**Searching among crystals that contain gallium for a crystal with a chosen bulk modulus**

Calculations at the PET-OMat-S+D3(BJ) level in UPET are used here to find, one by one, which of 14 crystals that contain gallium has a bulk modulus of 64.51 GPa, within 2.00 GPa.

Each candidate's volume per atom, taken from earlier calculations, appears in the following table.

```json
[
  {"candidate": "Al2GaSbP2", "structure": "P3m1", "volume per atom (Å³)": 22.90},
  {"candidate": "GaInSe3", "structure": "R3m", "volume per atom (Å³)": 25.39},
  {"candidate": "AlGaIn2P4", "structure": "P-4m2", "volume per atom (Å³)": 22.73},
  {"candidate": "Ga5Sb3AsP", "structure": "P1", "volume per atom (Å³)": 25.62},
  {"candidate": "AlGa3Te2Se2", "structure": "P3m1", "volume per atom (Å³)": 27.15},
  {"candidate": "GaIn7S8", "structure": "Cm", "volume per atom (Å³)": 25.39},
  {"candidate": "GaAlAs2", "structure": "P-4m2", "volume per atom (Å³)": 22.86},
  {"candidate": "Al3Ga3AsP5", "structure": "P3m1", "volume per atom (Å³)": 20.65},
  {"candidate": "Al2GaIn3Se3S3", "structure": "Cm", "volume per atom (Å³)": 25.12},
  {"candidate": "Al3Ga5S8", "structure": "P3m1", "volume per atom (Å³)": 21.30},
  {"candidate": "Ga3In3Te4Se2", "structure": "Cm", "volume per atom (Å³)": 31.15},
  {"candidate": "AlGaCuAgTe4", "structure": "I-4", "volume per atom (Å³)": 28.49},
  {"candidate": "Sc5GaInN7", "structure": "Cm", "volume per atom (Å³)": 11.22},
  {"candidate": "AlGa2In3Se3S3", "structure": "Cm", "volume per atom (Å³)": 25.20}
]
```

For crystals that contain gallium, earlier results indicate that bulk modulus mostly falls where volume per atom is larger. The search uses this to pick candidates.

A first calculation on Sc5GaInN7 yields 199.58 GPa. Since the result is above the target, Al2GaIn3Se3S3 is chosen next for its larger volume per atom of 25.12 Å³. Its result is 30.83 GPa. Joining the last two results by a straight line gives a volume per atom of about 22.35 Å³. AlGaIn2P4, with 22.73 Å³, is nearest among those left and yields 74.34 GPa. From the last two results, a straight line points to a volume per atom of about 23.27 Å³. Closest to that is Al2GaSbP2, with 22.90 Å³, which gives 68.10 GPa. With four runs completed, the search comes to an end without finding the wanted crystal. Both the results and the rule behind the search point to a volume per atom between 22.90 Å³ and 25.12 Å³. Among the candidates not yet computed, none has a value in that interval. The best result remains Al2GaSbP2's, with 68.10 GPa.